### Finding a suitable effective electron mass among crystals of space group Pmm2 that contain oxygen

We have 10 crystals of space group Pmm2 that contain oxygen and want one with an effective electron mass of 0.372 mₑ, within 0.020 mₑ. The effective electron mass is calculated for one candidate at a time, with PBEsol using SIESTA. Before these calculations, the structures had been relaxed with another method, r2SCAN. The table below lists the band gap of each candidate, taken from earlier calculations.

```
candidate   band gap (eV)
CaSn2PbO6            1.09
Na2TaNbO6            2.04
NbPb2BiO6            1.37
BaSrTi2O6            1.92
ZrHfPb2O6            2.13
Ba3HfTi2O9           2.09
ZrHfGe2O6            1.39
CaZr2PbO6            3.21
K2NbSbO6             0.41
ZrTiGe2O6            1.46
```

For crystals of space group Pmm2 that contain oxygen, a larger band gap has mostly gone together with a larger effective electron mass in earlier results. We use this to decide which candidate to try. Our first choice is K2NbSbO6, and its effective electron mass turns out to be 0.232 mₑ. That is too low, so the next candidate should have a larger band gap: NbPb2BiO6, at 1.37 eV. It gives 0.531 mₑ. A straight line through the last two results puts the target at a band gap of about 0.86 eV. Of the remaining candidates, CaSn2PbO6 comes nearest, with 1.09 eV, and gives 0.238 mₑ. After three runs, it is worth taking stock. The rule behind the search, together with the values computed so far, places the wanted band gap between 1.09 eV and 1.37 eV. None of the candidates left to try has a value in that interval, so the search stops at this point. Of the crystals computed, CaSn2PbO6 came closest, at 0.238 mₑ.